Candidates come from a set of 9 crystals that contain strontium, and PBEsol calculations in GPAW 26.7.0 give the formation energy of each in turn until one reaches −1.925 eV/atom, within 0.100 eV/atom.

The table below collects the volume per atom of the candidates from earlier calculations.

```
candidate   structure  volume per atom (Å³)
CsSrCl3            Cm                 35.40
Sr4TeO3         Pm-3m                 23.22
SrCaF4         P4/mmm                 14.62
Sr2TaBiO6      P4/mmm                 15.10
Sr4CdHgGe2       R-3m                 28.87
Sr2HfSnO6      P4/mmm                 13.64
BaSrTi2O6        P4mm                 12.28
Sr2ZrHfO6       Fm-3m                 13.98
Sr2AlCdHg4       R-3m                 24.50
```

The search draws on earlier results for crystals that contain strontium, which show that a larger volume per atom mostly comes with a higher formation energy.

First, we calculate Sr2ZrHfO6 and obtain −3.357 eV/atom. Too low, so we turn to Sr4TeO3, whose volume per atom of 23.22 Å³ is larger. It gives −1.934 eV/atom. With this result, the crystal matches the target, and the search finishes.